The question is at which biaxial strain in the (100) plane the minimum direct gap of B4AsN3 (Pmm2) reaches 2.234 eV, within 0.030 eV. We answer it with GFN1-xTB calculations in tblite. Each run must use one of the settings -0.5, 0, +0.5 and +1 %. Other settings are not available.

The starting point is 0 %, with a result of 2.413 eV. The result lies above the target. Since one run gives no direction, we probe at +1 % and get 2.048 eV. The last two runs, joined by a straight line, point to roughly +0.49 %. At +0.5 %, the nearest setting available, the result is 2.228 eV. The target is reached within the tolerance after three runs, and the search is complete.